### Searching among crystals of space group R-3m for a chosen elastic constant C11

Which of 11 crystals of space group R-3m has an elastic constant C11 of 67.02 GPa, within 10.00 GPa? The elastic constant C11 is calculated with MACE-MPA-0+D3(BJ) in MACE, one candidate at a time. Each candidate's volume per atom is known from earlier work of this kind and is shown in the following table.

\begin{tabular}{lr}
\hline
candidate & volume per atom (Å³) \\
\hline
Cu3AgO2 & 13.920 \\
Al2AsCNO & 11.412 \\
CsLaTe2 & 42.575 \\
Y2Sc2AlN5 & 11.868 \\
Hf5SiN8 & 12.147 \\
ZrHf3O8 & 10.854 \\
La2GeCl2 & 29.350 \\
Zn3CdO4 & 10.705 \\
Y2AlIn2N5 & 12.462 \\
LuAl2CNO & 11.641 \\
AlGaAu2O4 & 11.737 \\
\hline
\end{tabular}

In crystals of space group R-3m, as earlier calculations show, a larger volume per atom mostly coincides with a lower elastic constant C11. The search takes this tendency as its guide.

1. Calculated first, ZrHf3O8 has an elastic constant C11 of 392.41 GPa.
2. Too high, then. Moving to a larger volume per atom leads to CsLaTe2 (42.575 Å³), for which the calculation returns 50.54 GPa.
3. The result falls short of the target, and the search turns to a smaller volume per atom. The choice is Cu3AgO2, at 13.920 Å³, which yields 108.65 GPa.
4. With the value above the target, La2GeCl2 is chosen for its larger volume per atom of 29.350 Å³. Its result is 70.04 GPa.

This crystal fulfils the requirement, and no further candidates need to be examined.